This part of the work searches over strain along [0001] under uniaxial stress for Si3Ge3N8 (P-6) until its uniaxial stress matches 2.116 GPa to within 0.400 GPa, using PET-OMat-S calculations in UPET 0.3.1. Only -1, -0.5, +0.5 and +1 % are open to us as settings for the runs.

We started at +1 % and got 4.019 GPa.

Our current value is too high, and more stretching needs more tensile stress. That tells us which side to search, so the next setting was +0.5 %, giving 2.025 GPa.

This meets the target of 2.116 GPa within the tolerance, and the search is finished.

Between the runs, the value would hit exactly 2.116 GPa at roughly +0.523 %, going by interpolation.